In this exercise we look for the biaxial strain in the (0001) plane at which MgTe (wurtzite) has an effective hole mass of 0.426 mₑ, within 0.003 mₑ. The calculations are done with revPBE in SIESTA. Only the settings -1, -0.5, 0, +0.5 and +1 % are open to calculation, so the search proceeds over this list alone.

Starting at 0 %, we find 0.484 mₑ. The value is above the target. Since one run alone does not show the direction, we try -0.5 % next and obtain 0.485 mₑ. The last step went the wrong way, so we try +1 %, on the other side. This gives 0.418 mₑ. Since the target falls between the values at 0 % and +1 %, we try +0.5 %, a setting in between, and obtain 0.426 mₑ. The result lies within the tolerance, and the search for 0.426 mₑ is complete after four runs.